The question: at which share of Ga replaced by In does the lattice parameter b of AlGa3As2P2 (Pm) reach 4.20 Å, within 0.01 Å? We answer it with rev-vdW-DF2 calculations in CP2K. Only 0, 33.3, 66.7 and 100 % can be used as settings.

Starting at 0 % gives 3.96 Å.

As the first run was made at an end of the range and fell short, there is just one direction left to explore. Trying 66.7 % gives 4.11 Å.

Not far enough yet. The next run goes on to 100 %. It gives 4.20 Å.

This is within the tolerance. The search ends after three runs.

All runs so far are collected in the table below, in order.

```
share replaced (%)	b (Å)
0	3.96
66.7	4.11
100	4.20
```